Goal: find the biaxial strain in the (100) plane that gives Ta3VO10 (Pm) a strain normal to the plane of -0.895 %, to within 0.100 %. Each run is an r2SCAN calculation in the unnamed plane-wave code. Calculations exist for -1.5, -0.75, +0.75 and +1.5 % and for no other settings.

The first run, at -0.75 %, gives 0.531 %. The current value is too high, and a crystal that is stretched in a plane usually gets thinner across it. We therefore try +0.75 % and get -0.484 %. The linear estimate is about +1.36 %. We use +1.5 %, the nearest setting, and obtain -0.931 %. The value is close enough. The search ends after three runs.